The question is at which biaxial strain in the (001) plane the volume per atom of TiRh (P4/mmm) comes to 14.824 Å³, within 0.020 Å³. It is settled by r2SCAN calculations run in VASP. We can run at 0, +1.2, +2.4 and +3.6 %, nothing in between.

Run one is at +1.2 % and gives 14.868 Å³.
Current result too high, and stretching a crystal usually gives it more volume, so the search moves to 0 %. Result: 14.761 Å³.
No available setting gives 14.824 Å³ within the tolerance. Between the neighbours 0 % and +1.2 % it would be reached at about +0.7 %, judging by a straight line through their results. Closest run: +1.2 %, 14.868 Å³.